Which of 14 crystals of two elements has a mean nearest-neighbour distance of 2.61 Å, within 0.04 Å? Candidates are calculated one at a time with PET-OMat-S in UPET 0.3.1. Known mean atomic mass for all candidates:

| candidate | structure | mean atomic mass (u) |
|---|---|---|
| MgAl2 | Cmcm | 26 |
| Al4Cu | Ccce | 34 |
| V2O3 | Ia-3 | 30 |
| Cu2Ag | cubic Laves | 78 |
| Al3Cu4 | C2/m | 48 |
| CO2 | P6_222 | 15 |
| CrCo3 | R-3m | 57 |
| SiS2 | I-42d | 31 |
| Ni2H | R-3m | 39 |
| ReMo | R-3m | 141 |
| SiS2 | P3_221 | 31 |
| Si2Sn | P3m1 | 58 |
| Ge5Sn | I-4m2 | 80 |
| SiGe | I2_12_12_1 | 50 |

The choice is guided by earlier results for crystals of two elements: a higher mean atomic mass there mostly comes with a larger mean nearest-neighbour distance. Starting with V2O3, the result is 2.02 Å. The result lies below the target, so the search moves to a higher mean atomic mass. Cu2Ag, at 78 u, gives 2.60 Å. This is the crystal being looked for. The search ends after two runs.